**Tuning the lattice parameter c of HfTe2 (CdI2 type) by adjusting the pressure**

At what pressure does the lattice parameter c of HfTe2 (CdI2 type) reach 6.6065 Å, to within 0.0090 Å? Calculations with rev-vdW-DF2 in CP2K answer the question. Only certain settings are open to the calculations here, namely 0, 0.5, 1 and 1.5 GPa.

The opening run is made at 1 GPa and returns 6.6488 Å. At this point the value is too high. It is well established that pressure usually shortens the lattice parameters, so 1.5 GPa is the sensible next step. It gives 6.6028 Å. That lies within the tolerance, and no further runs are needed.